**Search of crystals of space group Pmmm that contain oxygen for a given density**

Among 12 crystals of space group Pmmm that contain oxygen, one with a density of 4.8 g/cm³, within 0.2 g/cm³, is sought. Candidates are calculated one at a time with PBE in Quantum ESPRESSO 7.5. The candidates, with their known mean atomic mass:

```
candidate	mean atomic mass (u)
BaSrCoNiO5	47
KNaTaNbO6	43
HfIrRu2O8	58
Ba2LaAg3O7	65
Cr3SiO8	26
Cr3GeO8	30
TaW3O8	72
CrW3O12	50
SiGe2SnO8	35
Si3GeO8	24
Hf2TiGeO8	50
BaSrTiNbO6	46
```

Earlier results for crystals of space group Pmmm that contain oxygen show that a higher mean atomic mass mostly goes with a higher density. This guides the choice among the candidates.

Starting with KNaTaNbO6 gives 5.6 g/cm³.

To bring the value down, SiGe2SnO8 with a lower mean atomic mass (35 u) is calculated next: 5.8 g/cm³.

The result for SiGe2SnO8 moved away from the target, against the rule of thumb, so mean atomic mass is not all that counts. The search goes on. Since the value is too high, the search moves to a lower mean atomic mass: Cr3SiO8 (26 u), giving 4.7 g/cm³.

This crystal meets the target 4.8 g/cm³ within the tolerance and ends the search after three runs.